### Selecting from crystals that contain germanium by longitudinal speed of sound

Which of 12 crystals that contain germanium has a longitudinal speed of sound of 5.79 km/s, within 0.08 km/s? The longitudinal speed of sound is calculated for one candidate at a time with PBEsol in the unnamed plane-wave code.

The mean nearest-neighbour distance of each candidate is known from earlier calculations and is listed in the following table.

| candidate | structure | mean nearest-neighbour distance (Å) |
|---|---|---|
| Zr3GeO8 | I-42m | 1.9451 |
| Mn3Ge | Pm-3n | 2.2995 |
| InNi4Ge3 | Im-3m | 2.5779 |
| Hf2GeN4 | I-42d | 1.9203 |
| CoPtSiGe | Pmn2_1 | 2.3435 |
| Ba2ZrGeO6 | P4/mmm | 2.1338 |
| Ba2SiGeN4 | I-4 | 2.0244 |
| ZrNiGe | half-Heusler | 2.5205 |
| Ge5SnN8 | Pm | 1.8512 |
| WMoSiGe | Pmm2 | 2.5219 |
| Ru4SiGe3 | R3 | 2.4227 |
| TiTaGe2 | Amm2 | 2.6976 |

For crystals that contain germanium, earlier results indicate that the longitudinal speed of sound is mostly lower when the mean nearest-neighbour distance is larger. The search makes use of this.

A first calculation for Ge5SnN8 yields 6.53 km/s.

Since the result is too high, the next candidate should have a larger mean nearest-neighbour distance. We choose Ba2ZrGeO6, with 2.1338 Å, and obtain 6.76 km/s.

Against the expected trend, Ba2ZrGeO6 moves the result away from the target, which shows that the mean nearest-neighbour distance is not all that counts. We continue the search. With the result above the target, we continue with ZrNiGe, whose mean nearest-neighbour distance is larger at 2.5205 Å. It gives 5.97 km/s.

A linear estimate from the last two results places the target near a mean nearest-neighbour distance of 2.6086 Å. The closest remaining candidate is InNi4Ge3 (2.5779 Å), which yields 4.46 km/s.

A straight line through the last two results puts the target at a mean nearest-neighbour distance of about 2.5273 Å. Of the crystals left, WMoSiGe comes nearest, with 2.5219 Å, and gives 5.84 km/s.

This value agrees with the target of 5.79 km/s within the tolerance, so this crystal is the one looked for.